For ScGa3O6 (R3), which strain along [11-20] under uniaxial stress brings the band gap to 2.97 eV, give or take 0.01 eV? We find out by running PBE in Quantum ESPRESSO 7.5. Keep in mind that the runs are limited to 0, +0.75, +1.5 and +2.25 %.

At +1.5 %, the first result is 3.02 eV. That is too high, and one run cannot tell us which way to go, so we try +0.75 % next. It gives 3.06 eV.

Drawing a straight line through the last two results, we expect the target at about +2.44 %. At +2.25 %, the nearest setting we can use, the result is 2.98 eV. That is within the tolerance, so the search ends here after three runs.